This problem asks for the biaxial strain in the (111) plane that brings the volume per atom of Si3Ge4Sn (P-43m) to 23.747 Å³, within 0.010 Å³. Each run is a CHGNet 0.3.0 calculation in the chgnet package. The settings for which runs can be made are limited to -2.25, -1.5, -0.75 and 0 %. Values between or beyond these cannot be calculated.

The initial calculation at 0 % yields 23.803 Å³. The result so far is too high, and since stretching a crystal usually gives it more volume, the setting -1.5 % is the appropriate next step. It gives 23.617 Å³.

Drawing a straight line through the last two points puts the target near -0.45 %. The next run is therefore made at -0.75 %, the nearest available setting, and gives 23.749 Å³. The target is thus met within the tolerance, and the search concludes after three runs.